Selecting from crystals that contain gallium by band gap

For 11 crystals that contain gallium, PBEsol+D3(BJ) calculations in SIESTA determine the band gap one crystal at a time until one matches 0.90 eV within 0.09 eV. The crystal structures come from an earlier relaxation with PBE. The mean atomic mass is available in advance for every candidate and appears in the table below.

| candidate | structure | mean atomic mass (u) |
|---|---|---|
| AlGa2In3N6 | Cm | 49.58 |
| AlGa2In3Sb6 | Cm | 103.45 |
| Ga3Sb2As | Imm2 | 87.94 |
| GaP | zinc blende | 50.35 |
| AlGa2In3P6 | Cm | 58.06 |
| AlGa2In3As6 | Cm | 80.03 |
| Ga2O3 | R-3c | 37.49 |
| GaIn2SbAs2 | Imm2 | 95.16 |
| GaInO3 | Cm | 46.51 |
| Al2GaInN4 | Ama2 | 36.82 |
| Zn2Al3GaO8 | Cm | 29.24 |

The search draws on a trend from earlier results: crystals that contain gallium with a higher mean atomic mass mostly have a smaller band gap. AlGa2In3N6 comes first and gives a band gap of 0.61 eV. To raise the value, the next candidate is Ga2O3, with a lower mean atomic mass of 37.49 u. It gives 2.23 eV. A linear estimate from the last two results places the target near a mean atomic mass of 47.42 u. The closest remaining candidate is GaInO3, at 46.51 u, which yields 0.92 eV. This crystal reaches the target of 0.90 eV within the tolerance, and the search stops.